Control of the density of TiNbAlC (P-3m1) through the biaxial strain in the (0001) plane

This section determines the biaxial strain in the (0001) plane at which TiNbAlC (P-3m1) has a density of 5.10 g/cm³, to within 0.01 g/cm³, using PBE calculations in CP2K. Only a fixed set of settings could be run, namely -1.5, -0.75, 0, +0.75 and +1.5 %.

My first calculation was made at 0 % and gave 5.20 g/cm³.

The last result was too high, and because stretching a crystal usually lowers its density, the following run used +0.75 %. It returned 5.15 g/cm³.

A linear estimate from the last two results puts the target near +1.50 %. I used the closest available setting, +1.5 %, which gave 5.10 g/cm³.

The result meets the target of 5.10 g/cm³ within the tolerance, which ended the search after three runs.